Crystals that contain calcium: identification of a crystal with a specified longitudinal speed of sound

Task: among 14 crystals that contain calcium, find one with a longitudinal speed of sound of 8.2 km/s ± 0.2 km/s. Candidates are calculated one by one with LDA in GPAW 26.7.0.

The candidates are listed with their known mean atomic masses:

```
candidate   structure  mean atomic mass (u)
CaB6            Pm-3m                  15.0
NaCaP           P-62m                  31.3
CaO         rock salt                  28.0
CaMoS4         I4_1/a                  44.0
CaZn3O4         Pm-3m                  37.5
CaScGeH         P-6m2                  39.7
CaClF          P4/nmm                  31.5
Ca3BiN          Pm-3m                  68.6
Ca3ZnO4         Pm-3m                  31.2
Ca3AsCl3        Pm-3m                  43.1
Ca2NbAlO6       Fm-3m                  29.6
SrCaFe4As4       Cmmm                  65.1
Ca3SbN          Pm-3m                  51.2
CaLiAs          P-6m2                  40.6
```

Among crystals that contain calcium, earlier results indicate that a higher mean atomic mass mostly goes with a lower longitudinal speed of sound. The choice of candidates was guided by this.

Starting with Ca3SbN, a longitudinal speed of sound of 6.0 km/s is obtained.

Since the result is too low, CaClF follows, its mean atomic mass being lower at 31.5 u. It gives 6.0 km/s.

Below target, hence a candidate with a lower mean atomic mass: CaO (mean atomic mass 28.0 u) gives 8.3 km/s.

This matches the target within the tolerance, and the search ends with this crystal.